Using WC in SIESTA, I calculate the density of one candidate at a time until one of 10 crystals of space group R-3m reaches 5.87 g/cm³, within 0.10 g/cm³.

I do not need to calculate the mean atomic mass. It is known for all candidates and listed here.

| candidate | mean atomic mass (u) |
|---|---|
| Na4HgP2 | 51 |
| CuSbTe2 | 110 |
| RbYO2 | 52 |
| ZnPbS2 | 84 |
| KYO2 | 40 |
| Na4HgSb2 | 77 |
| Na4HgAs2 | 63 |
| CaMn4O8 | 30 |
| YTlS2 | 89 |
| SiGe | 50 |

Within crystals of space group R-3m, the earlier data show that a higher mean atomic mass usually means a higher density. This guides which crystal I look at next. My first calculation is for Na4HgSb2, and it gives 3.85 g/cm³. To bring the value up, I go to a crystal with a higher mean atomic mass: CuSbTe2 (110 u). It gives 7.34 g/cm³. If I draw a straight line through the last two results, the target falls at a mean atomic mass of about 96 u. The closest remaining candidate is YTlS2, at 89 u, and it yields 5.92 g/cm³. This is the crystal I was looking for, so the search ends here.